## A target minimum direct gap among crystals of four elements

The question: which of 12 crystals of four elements has a minimum direct gap of 0.371 eV, within 0.050 eV? The minimum direct gap is calculated with PBEsol+D3(BJ) in GPAW 26.7.0, one candidate at a time. Before these calculations, all structures had been relaxed with PBE+D3(BJ). The mean atomic mass is available for all candidates:

\begin{tabular}{lr}
\hline
candidate & mean atomic mass (u) \\
\hline
K4SrSe2F2 (P4/mmm) & 49 \\
Ga6In2Se5S3 (P3m1) & 71 \\
CaBiS2F (P4/nmm) & 66 \\
GaB3PN3 (Pmm2) & 22 \\
Zn2GeP2Cl2 (C2) & 48 \\
CdHgI2Br2 (P-4m2) & 121 \\
CuSbCl2F2 (Pmn2\_1) & 49 \\
BiSbTe2S (R3m) & 124 \\
AlGa2B3N6 (P-6) & 24 \\
BiSbTe2Se (P2\_1/m) & 133 \\
Bi2Sb4Te3Se6 (C2/m) & 117 \\
AlBAsN (P-6m2) & 32 \\
\hline
\end{tabular}

The trend holds within crystals of four elements. Earlier results link a higher mean atomic mass to a smaller minimum direct gap in most cases. So the mean atomic mass guides the choice. First candidate: CuSbCl2F2, with a minimum direct gap of 1.014 eV. Above the target, so we move to a higher mean atomic mass. Ga6In2Se5S3 (71 u) yields 0.674 eV. Too high. The next choice is CdHgI2Br2, whose mean atomic mass is higher, at 121 u. Its result is 1.187 eV. CdHgI2Br2 did not behave as the rule of thumb predicts. Its result is further from the target. The mean atomic mass is only part of the picture. We are above the target. We pick a crystal with a higher mean atomic mass. That is BiSbTe2Se, with 133 u, and it gives 0.282 eV. Linear estimate from the last two results: mean atomic mass about 132 u. Closest remaining candidate BiSbTe2S (124 u) gives 0.384 eV. The target was 0.371 eV. This crystal meets it, so the search stops here.